Candidates are taken from 10 crystals that contain zirconium and calculated one by one with VASP at the r2SCAN+rVV10 level, until one has a band gap within 0.200 eV of 4.707 eV. All structures had been relaxed beforehand using r2SCAN.

Mean atomic mass of the candidates, known in advance:

```
candidate   structure  mean atomic mass (u)
Zr2SiGeO8         I-4                 34.26
ZrSi3C4          P3m1                 27.94
Zr2NbCN2         Imm2                 52.56
ZrHfAlN3         P3m1                 56.45
CaZrO3           Pnma                 35.86
ZrN         rock salt                 52.62
Sr2ZrTaO6      P4/mmm                 54.34
Sr3ZrHf2O9     P4/mmm                 57.00
ZrHf2C3         P-3m1                 80.71
ZrSiGeO6           P2                 31.99
```

Trend used for selection, valid for crystals that contain zirconium: a higher mean atomic mass usually goes with a smaller band gap, according to earlier results.

Candidate 1: Sr2ZrTaO6, result 0.000 eV. Since the value is below the target, ZrSiGeO6 is chosen for its lower mean atomic mass (31.99 u). Result: 5.046 eV. A straight line through the last two results puts the target at a mean atomic mass of about 33.49 u. Of the candidates left, Zr2SiGeO8 comes nearest, at 34.26 u, and it gives 4.662 eV. This is the crystal being searched for, and the search ends.